The search covers 11 crystals that contain yttrium, with a target effective hole mass of 1.1 mₑ and a tolerance of 0.1 mₑ. The effective hole mass of one candidate at a time is calculated with PBE in Quantum ESPRESSO. The crystal structures had been relaxed beforehand with PBEsol. The minimum direct gap of each candidate is known from earlier calculations and is listed below.

| candidate | minimum direct gap (eV) |
|---|---|
| YScN2 (P3m1) | 1.909 |
| Y2Se2S (P-6m2) | 1.643 |
| YNbO4 (Cmmm) | 2.527 |
| YGa2InO6 (P-3m1) | 2.290 |
| YScGaN3 (P3m1) | 1.798 |
| Y2GaBN4 (P3m1) | 1.219 |
| Y2GaN3 (I4/mmm) | 0.788 |
| YAlN2 (Pm) | 1.040 |
| YAlN2 (P3m1) | 2.457 |
| YAl2N3 (Cmc2_1) | 2.473 |
| Y2SiGeO7 (Cm) | 4.617 |

In earlier results for crystals that contain yttrium, the effective hole mass is mostly larger when the minimum direct gap is larger. This relation is used to select the next candidate.

The calculation for Y2Se2S, chosen first, gives an effective hole mass of 0.3 mₑ. Too low. Moving to a larger minimum direct gap, the next candidate is YNbO4 (2.527 eV), with a result of 2.3 mₑ. From a straight line through the last two results, the target corresponds to a minimum direct gap of about 1.997 eV. The nearest candidate left is YScN2, with 1.909 eV. It gives 0.4 mₑ. Linear estimation from the last two results places the target near a minimum direct gap of 2.137 eV. The closest remaining candidate is YGa2InO6, at 2.290 eV, which gives 2.0 mₑ. The search ends without a match. From the results so far and the rule that guided the search, the wanted crystal should have a minimum direct gap between 1.909 eV and 2.290 eV, but none of the untried candidates lies in that interval. The closest result was that of YScN2, at 0.4 mₑ.